For AlIn3Sb3As (Pmmm) we set out to find the strain along [100] under uniaxial stress at which its mean nearest-neighbour distance reaches 2.8662 Å, within 0.0006 Å, by calculation with PBE in Quantum ESPRESSO. Our runs are restricted to -0.8, 0, +0.8 and +1.6 %, which means any answer must come from among these points.

The search opened with a run at 0 %, which gave 2.8704 Å. The value obtained so far was too high, and since stretching a crystal usually moves its atoms apart, the search moved to −0.8 %, which gave 2.8662 Å. The run at −0.8 % gave 2.8662 Å, which satisfies the target of 2.8662 Å. In total the search took two runs.